LaC2 (I4/mmm): finding the pressure that gives a chosen entropy at 298 K

I looked for the pressure at which LaC2 (I4/mmm) has an entropy at 298 K of 23.70 J/(K·mol of atoms), allowing 0.10 J/(K·mol of atoms) either way, and used PBEsol in VASP for every run. The available settings are 0, 2.5, 5, 7.5 and 10 GPa. No runs are possible between or beyond these values.

My first run was at 5 GPa. It gave 22.53 J/(K·mol of atoms). The value is too low, and one run alone does not show the direction. A second run at 7.5 GPa gave 22.04 J/(K·mol of atoms).

The last two runs put the target at about -1.0 GPa on a straight line. At 0 GPa, the nearest available setting, I got 23.76 J/(K·mol of atoms). Since this lies within the tolerance, no further runs were needed. The search took three runs in total.

All runs mentioned so far are listed below in the order in which they were run.

| pressure (GPa) | entropy at 298 K (J/(K·mol of atoms)) |
|---|---|
| 5 | 22.53 |
| 7.5 | 22.04 |
| 0 | 23.76 |